We seek the biaxial strain in the (100) plane at which NbTe4 (P4/mcc) has an in-plane stress of 0.629 GPa, to within 0.100 GPa, and we use MACE-MPA-0 in MACE to find it. The setting must come from the list -1.5, -0.75, +0.75 and +1.5 %, as these are the only values at which a run is possible.

We start the search at -1.5 %, which gives -1.400 GPa.

So far the value is too low. Given that more stretching needs more tensile stress, the search turns to +0.75 %, where the calculation yields 0.631 GPa. Here the result reaches the target of 0.629 GPa within the tolerance, and the search ends.